This memo records a search for the biaxial strain in the (001) plane at which GaPN2O (Cm) reaches a strain normal to the plane of -0.6 %, give or take 0.1 %. All runs use SevenNet-0 in SevenNet 0.13.0. My runs are limited to -3, -1.5, +1.5 and +3 %.

The first run, at +3 %, gives -1.3 %. Status: the value is too low. From physics, a crystal that is stretched in a plane usually gets thinner across it. I therefore ran -1.5 % next, which returned 0.6 %. A linear estimate from the last two points puts the target near +1.3 %. I ran the closest setting, +1.5 %, and got -0.6 %. This value is acceptable, and I stopped the search.